## Finding the biaxial strain in the (001) plane that gives LaInPt4 (F-43m) a target density

Calculations with MACE-MPA-0 in MACE are used to find out at which biaxial strain in the (001) plane the density of LaInPt4 (F-43m) equals 14.712 g/cm³, to within 0.010 g/cm³. The set of settings for which runs can be carried out is fixed to -1, -0.5, 0, +0.5 and +1 %.

At 0 %, the first calculation gives 14.772 g/cm³. A result that is too high can be corrected with a known relation, namely that stretching a crystal usually lowers its density. Following it, the search continues at +1 %, which gives 14.663 g/cm³. A straight line through the last two runs reaches the target at about +0.55 %. The nearest available setting is +0.5 %, which gives 14.717 g/cm³. With this result inside the tolerance, the workflow stops, having used three runs in total.